The aim is to locate the biaxial strain in the (10-10) plane for which the strain normal to the plane of MgZn4O5 (R3m) comes to −1.855 % within 0.200 %, using MACE-MPA-0 in MACE. Only -2, -1, +1 and +2 % are available as settings for the runs.

At −1 %, the first result is 1.020 %.
At this point the result is too high. We know that a crystal that is stretched in a plane usually gets thinner across it, so the search moves to +1 %, and that run gives −0.992 %.
Following a linear estimate based on the last two runs, the target lies near +1.9 %. The nearest available choice, +2 %, gives −1.961 %.
That falls within the tolerance, so no further runs are needed.

For reference, here are all the runs described above, in the order I made them:

| strain (%) | normal strain (%) |
|---|---|
| −1 | 1.020 |
| 1 | −0.992 |
| 2 | −1.961 |